### Finding a set formation energy among crystals that contain gallium

Aim: find which of 10 crystals that contain gallium has a formation energy of −0.52 eV/atom, within 0.09 eV/atom. The formation energy is calculated with PBE+D3(BJ) in SIESTA, one candidate at a time.

The mean nearest-neighbour distance of every candidate is known from earlier calculations:

```
candidate   structure  mean nearest-neighbour distance (Å)
Ga2TeSe         P-3m1                               2.5300
GaInSb2          P3m1                               2.7217
AlGaO3           R-3c                               1.8648
GaInS2            R3m                               2.4628
GaInSe2        Pmn2_1                               2.5342
AlGaO3            R32                               1.9083
Ga4SbAsP2       P-42m                               2.4482
Ga4Sb2AsP       P-4m2                               2.5113
Ga7SbAs2P4         Cm                               2.4043
Ga2SeS           P3m1                               2.4293
```

Guide for the search: in earlier results for crystals that contain gallium, the formation energy is mostly higher where the mean nearest-neighbour distance is larger.

First candidate: GaInSb2. Its formation energy comes out at −0.05 eV/atom. The result is too high. Next is a crystal with a smaller mean nearest-neighbour distance: GaInSe2, with 2.5342 Å. It gives −0.54 eV/atom. It meets the target of −0.52 eV/atom within the tolerance. The search stops after two runs.